The aim is to identify which of 11 crystals of space group R-3m that contain oxygen has a maximum zone-centre phonon frequency without LO shift of 276.86 cm⁻¹, within 30.00 cm⁻¹. The maximum zone-centre phonon frequency without LO shift is calculated for one candidate at a time with WC in SIESTA.

Earlier calculations provide the volume per atom for every candidate, as shown below.

```
candidate  volume per atom (Å³)
Sr3Bi2O8                 16.882
Ba2CaB2O6                13.517
NiPdO2                   10.493
LaCuO2                   17.702
TiCuO2                   10.980
Sn2SeO3                  17.318
Pb2SO                    21.325
LiAlO2                    8.194
MgHgO2                   13.418
InAgO2                   14.920
Ba2ZnB2O6                12.300
```

Earlier results for crystals of space group R-3m that contain oxygen show that those with a larger volume per atom mostly have a lower maximum zone-centre phonon frequency without LO shift. This is used to guide the choice of candidates.

MgHgO2 was calculated first and yielded 654.62 cm⁻¹.

As the last result is too high, LaCuO2, with a larger volume per atom (17.702 Å³), was calculated next and gave 642.60 cm⁻¹.

To bring the value down, the search moved to a larger volume per atom: Pb2SO, with 21.325 Å³, gave 284.64 cm⁻¹.

This crystal reproduces 276.86 cm⁻¹ within the tolerance and is therefore the one that was looked for.